To find the share of S replaced by Te at which Li2S (antifluorite) has a Debye temperature of 277.79 K (within 20.00 K), I ran a series of PBEsol calculations with VASP 6.6.1. The choice is restricted to 0, 25, 75 and 100 %, since those are the only settings at which runs can be made.

The search begins at 25 %, which gives 448.40 K. That is too high, and since a single run does not show which way to go, a second run was made at 0 %, giving 593.90 K. Drawing a straight line through the two most recent points puts the target near 54 %, so the next run is at 75 %, the closest setting available, and it yields 314.46 K. Since the value moved the right way but fell short, 100 % comes next and gives 270.62 K. That is within the tolerance of the target, so the search stops here.